### Adjusting pressure to reach a target volume per atom for BaHfTi2O7 (Imma)

The aim is to find the pressure at which the volume per atom of BaHfTi2O7 (Imma) reaches 11.2 Å³, within 0.1 Å³. This is determined with PBEsol calculations in the unnamed code. Runs are available at 0, 4, 8, 12 and 16 GPa and at no intermediate or further settings.

The first run, at 0 GPa, gives 12.1 Å³.

It is known that pressure lowers the volume per atom. With the current value too high, this points to 4 GPa as the next setting. The run gave 11.9 Å³.

A straight line through the last two runs reaches the target at about 18.0 GPa. The nearest available setting is 16 GPa, which gives 11.2 Å³.

This is within the tolerance, so the search ends after three runs.